The biaxial strain in the (100) plane at which CrN (I4/mmm) attains a specified in-plane stress

At which biaxial strain in the (100) plane does the in-plane stress of CrN (I4/mmm) reach -1.96 GPa, within 0.50 GPa? This is determined here through MACE-MPA-0 calculations in MACE. Calculations are available only at the following settings: -2.4, -1.2, +1.2 and +2.4 %.

A first calculation is made at -2.4 %, with the result -5.61 GPa.
At this stage the result is too low. It is known that more stretching needs more tensile stress. The search therefore moves to +1.2 %, where the value is 1.85 GPa.
A linear estimate from the last two results places the target near -0.6 %. At -1.2 %, the closest setting available, the value is -2.30 GPa.
With this result inside the tolerance, the search stops.